The task is to determine the biaxial strain in its plane at which the mean nearest-neighbour distance of SnSb2Te4 (single layer) reaches 3.0942 Å, within 0.0010 Å. This is addressed by calculations with PET-OMat-S in UPET 0.3.1. Calculations are available only at the following settings: -0.8, 0, +0.8 and +1.6 %.

A first calculation at 0 % yields 3.0811 Å. At this stage the result is too low. It is known that stretching a crystal usually moves its atoms apart. The search therefore moves to +0.8 %, where the value is 3.0880 Å. A linear estimate from the last two runs places the target near +1.52 %. The run is therefore made at +1.6 %, the closest available setting, and gives 3.0948 Å. This is within the tolerance of the target, and the search ends.

For reference, the complete set of runs is tabulated below in the sequence in which they were carried out.

| strain (%) | mean nearest-neighbour distance (Å) |
|---|---|
| 0 | 3.0811 |
| 0.8 | 3.0880 |
| 1.6 | 3.0948 |